Which biaxial strain in the (010) plane gives Si2GeN4 (Pm) a mean nearest-neighbour distance of 1.7637 Å, within 0.0008 Å? Each run is a GFN1-xTB calculation in tblite 0.8.0. Only the settings -2.25, -1.5, -0.75 and 0 % are open for runs.

The first run, at −0.75 %, gives 1.7687 Å. The last result is too high, and stretching a crystal usually moves its atoms apart. The next run therefore uses −1.5 % and gives 1.7634 Å. That is near enough to 1.7637 Å, so the search ends after two runs.